The aim is to find, among 12 crystals of space group I4/m that contain oxygen, a crystal whose refractive index is 2.25 within 0.02. Each candidate is calculated in turn with PBE in VASP.

Previous calculations give the band gap of all candidates. They are shown in the following table.

| candidate | band gap (eV) |
|---|---|
| Sr2TiSnO6 | 2.8 |
| Ba2CaWO6 | 2.9 |
| Sr2ZrTiO6 | 2.6 |
| Ba2CaMoO6 | 2.2 |
| Ba2CaTeO6 | 3.1 |
| Sr2HfTiO6 | 2.7 |
| Sr2MgMoO6 | 2.2 |
| MgMoPb2O6 | 1.5 |
| Ca2ZrTiO6 | 2.9 |
| MgZn2WO6 | 1.6 |
| Sr2TaGaO6 | 4.1 |
| MgCd2MoO6 | 1.8 |

Among crystals of space group I4/m that contain oxygen, a larger band gap mostly goes with a lower refractive index. This is known from earlier results. We use it to choose the next candidate. Starting with Sr2HfTiO6, the result is 2.28. Too high a result calls for a larger band gap. The candidate Sr2TiSnO6, at 2.8 eV, gives 2.24. This value is within the tolerance. The search ends with this crystal, after two runs.